Here is the question. At which strain along [001] under uniaxial stress does the density of WO3 (ReO3 type) reach 7.154 g/cm³, within 0.010 g/cm³? We answer it with PBEsol calculations in VASP. There are runs at -4.5, -3, -1.5 and 0 %. Those are the only settings we can use.

The search begins at 0 %, which gives 6.971 g/cm³. Right now we are too low. From physics, stretching a crystal usually lowers its density. So the next run should use -3 %. That run gives 7.156 g/cm³. That result falls inside the tolerance. The search ends here, with two runs in total. Between the runs, interpolation gives about -2.97 % for a value of exactly 7.154 g/cm³.